Here we're looking for the biaxial strain in the (001) plane that gives Fe3NiSi (P2_13) a mean nearest-neighbour distance of 2.3581 Å, within 0.0005 Å. The calculations are done with PBEsol in VASP. Keep in mind that the choices are 0, +1.2, +2.4 and +3.6 %. We can't do a run at any other setting.

The first run, at +3.6 %, gives 2.3676 Å.

The value so far is too high, and we know that stretching a crystal usually moves its atoms apart. That points us to +1.2 %, which gives 2.3639 Å.

Good direction, so we keep going to 0 %, which gives 2.3582 Å.

This result meets the target within the tolerance, and with three runs made, we're finished.